**Finding the biaxial strain in the (0001) plane that gives NbWSe2S2 (P3m1) a chosen mean nearest-neighbour distance**

At which biaxial strain in the (0001) plane does the mean nearest-neighbour distance of NbWSe2S2 (P3m1) reach 2.4670 Å, within 0.0007 Å? Calculations with PBE+D3(BJ) in GPAW 26.7.0 answer this. The choice is limited to -2.4, -1.6, -0.8 and 0 %, since runs are possible only there.

At 0 %, the first run gives 2.4775 Å.

So far the result is too high, and stretching a crystal usually moves its atoms apart. The search therefore continues with −0.8 %, giving 2.4723 Å.

The last two runs, joined by a straight line, point to about −1.62 %. At −1.6 %, the nearest available setting, the value is 2.4673 Å.

The result is within the tolerance, and no further run is needed.